The task is to find, among 12 crystals that contain titanium, one whose minimum direct gap is 2.91 eV within 0.06 eV. The minimum direct gap comes from SCAN calculations in VASP 6.6.1, run for one candidate at a time. The table lists the formation energy for each candidate, as obtained in earlier calculations.

```
candidate,formation energy (eV/atom)
ZrTiPb2O6 (P4mm),-2.649
Rb2TiCl6 (Fm-3m),-2.118
TiO2 (P4_2/nmc),-3.274
TiNiGe (half-Heusler),-0.823
HfTiO4 (P-4m2),-3.553
SrTiAl2O6 (P4/mmm),-2.981
BaTiS3 (R3m),-1.903
TiPbBi2O6 (Pmm2),-1.750
Ba2ZrTiO6 (Fm-3m),-3.594
Sr2ZrTiO6 (P4mm),-3.568
LaTiAlGeO6 (F-43m),-2.977
BaTiO3 (cubic perovskite),-3.445
```

Earlier results for crystals that contain titanium show that those with a higher formation energy mostly have a smaller minimum direct gap. That guides the choice of the next candidate.

I started with TiPbBi2O6 and got a minimum direct gap of 1.77 eV. Too low. The next candidate is TiO2, whose formation energy is lower at -3.274 eV/atom, and it gives 2.87 eV. With this result inside the tolerance, the search is complete after two runs.